The aim was to find the biaxial strain in the (001) plane at which the density of Ti3MoSi3Ge (Pmm2) reached 5.530 g/cm³, within 0.010 g/cm³. This was determined by calculations with PBEsol in GPAW. The calculations were restricted to -2.4, -1.2, 0, +1.2 and +2.4 %, and no other settings were available.

At 0 %, the initial calculation yielded 5.664 g/cm³. The current value was too high, and because stretching a crystal usually lowers its density, the search turned to the side this implied. At +1.2 % the result was 5.597 g/cm³. The last two results, joined by a straight line, pointed to roughly +2.4 %. Since +2.4 % was the nearest available setting, the run was made there, giving 5.528 g/cm³. As this was within the tolerance, the search stopped at that point.